The target was a Fermi velocity of 1.48 ×10⁵ m/s for NdS (rock salt), within 0.01 ×10⁵ m/s, reached by varying the strain along [001] under uniaxial stress. The calculations used PBEsol in PySCF. Structure relaxation had been done earlier with PBE. Runs were possible only at -2.4, -1.2, 0, +1.2 and +2.4 %.

The first run, at 0 %, gave 1.63 ×10⁵ m/s. One run above the target left the direction open, so the next was made at -1.2 %. It gave 2.07 ×10⁵ m/s. Since the last step had moved away from the target, +2.4 % was tried next, on the opposite side. It returned 1.48 ×10⁵ m/s. With 1.48 ×10⁵ m/s at +2.4 %, the target of 1.48 ×10⁵ m/s was reached after three runs.